## Search over thickness of a film with (11-20) faces for a set work function of TiTaCN (R3m)

The question is which thickness of a film with (11-20) faces brings the work function of TiTaCN (R3m) to 3.89 eV, within 0.01 eV. Calculations with BEEF-vdW in VASP answer it. All crystal structures come from an earlier relaxation with r2SCAN. The set of possible settings is limited to 4.6, 6.1, 7.7 and 9.2 Å.

The first run, at 6.1 Å, gives 4.05 eV. The result lies above the target. With one point, the trend is unknown. The next run, at 9.2 Å, gives 3.85 eV. The target lies between the results at 6.1 Å and 9.2 Å. The next run is at 7.7 Å, between the two. It gives 3.88 eV. This is within the tolerance. The search ends.

The runs are collected below. They are listed in the order they were carried out.

| thickness (Å) | work function (eV) |
|---|---|
| 6.1 | 4.05 |
| 9.2 | 3.85 |
| 7.7 | 3.88 |